**Share of N replaced by C as a means to set the density of ZrN (rock salt)**

The target is a density of 6.757 g/cm³ ± 0.030 g/cm³ for ZrN (rock salt). The required share of N replaced by C is found from PBEsol runs in the unnamed plane-wave code. Calculations are available only at 0, 25, 50, 75 and 100 %.

At 75 %, the result is 6.894 g/cm³. The result lies above the target. To find the direction, we calculate at 100 % and obtain 6.739 g/cm³.

This is within tolerance of the target, and no further runs are needed. Interpolation between the runs places exactly 6.757 g/cm³ at about 97.1 %.